On the Debye temperature of crystals that contain platinum and the search for a target value

We search 14 crystals that contain platinum for a Debye temperature of 289 K, allowing a tolerance of 9 K. Each candidate is treated individually with UPET 0.3.1 at the PET-OMat-S level.

The following table gives the mean nearest-neighbour distance of the candidates, taken from previous calculations.

| candidate | structure | mean nearest-neighbour distance (Å) |
|---|---|---|
| Ti2Pt2SiGe | P-4m2 | 2.56 |
| LiPt7 | Fm-3m | 2.77 |
| TaNbAl10Pt4 | Cmmm | 2.63 |
| MgMnPtO4 | Imma | 2.01 |
| CoCuPt | P3m1 | 2.56 |
| Cu6Pt | R-3m | 2.55 |
| Al2Ni3Pt3 | Fmmm | 2.62 |
| Ni3PtMo4 | P4/mmm | 2.64 |
| Fe2Co3Pt | P-3m1 | 2.45 |
| ZnNiPt2 | C2/m | 2.66 |
| Na4PdPt | R-3m | 2.95 |
| PdPtSi2 | Pmc2_1 | 2.44 |
| CoCu2Pt | P4mm | 2.55 |
| BaSrAl2Pt2 | Pmm2 | 2.82 |

As earlier results for crystals that contain platinum show, candidates whose mean nearest-neighbour distance is larger usually have a Debye temperature that is lower. The search is steered by this trend. We begin with MgMnPtO4, for which the Debye temperature comes out as 375 K. The value lies above the target. The next candidate, PdPtSi2, has a larger mean nearest-neighbour distance of 2.44 Å and gives 337 K. This result is too high, so a crystal with a larger mean nearest-neighbour distance is chosen next: Ti2Pt2SiGe, with a mean nearest-neighbour distance of 2.56 Å. It gives 336 K. The result being too high, the search proceeds to ZnNiPt2, whose mean nearest-neighbour distance of 2.66 Å is larger. It returns 293 K. This identifies the crystal sought, and no further candidates need to be examined.